**Setting the band gap of TaNbV2O10 (Pm) by adjusting the strain along [010] under uniaxial stress**

The aim is to find the strain along [010] under uniaxial stress giving TaNbV2O10 (Pm) a band gap of 1.476 eV, accurate to 0.010 eV. Each run is a PBE calculation in VASP 6.6.1. Only the settings -2, -1, 0, +1 and +2 % are available for runs.

At 0 %, the first value obtained is 1.520 eV. This is above the target. With only one point, the direction is not yet clear, so we try +2 % next, which gives 1.429 eV.

A linear estimate from the last two runs gives about +1.0 %. The nearest setting we can use is +1 %, and it yields 1.472 eV. This meets the target of 1.476 eV within the tolerance, so no further runs are needed.